Using GPAW with PBEsol, the electron affinity is calculated for candidates from 14 single layers that contain sulfur, one at a time, until one reaches 3.87 eV within 0.08 eV. Prior to these calculations, all structures had been relaxed using PBE.

Earlier calculations give the following values of band gap for the candidates.

| candidate | band gap (eV) |
|---|---|
| Bi2S2O | 1.0 |
| ZrHfTiS6 | 0.7 |
| ZrSn2S6 | 0.9 |
| MgSnP2S6 | 1.9 |
| MgAu2SiS4 | 1.9 |
| ScBiS3 | 2.0 |
| BiAsS3 | 0.9 |
| Bi2Sb2Te3SeS2 | 0.6 |
| GaS | 2.3 |
| Sn2SeS3 | 1.2 |
| MoS3 | 1.1 |
| As4SeS5 | 2.2 |
| BaBiS2F | 0.9 |
| FeAu2SiS4 | 0.2 |

Previous results show a tendency, within single layers that contain sulfur, for a larger band gap to go with a smaller electron affinity. This informs the order in which candidates are examined. The first candidate is Sn2SeS3, whose electron affinity comes out at 5.37 eV. Since the result is above the target, GaS is chosen next for its larger band gap of 2.3 eV. Its result is 3.91 eV. With this the search is complete after two runs: this is the crystal required.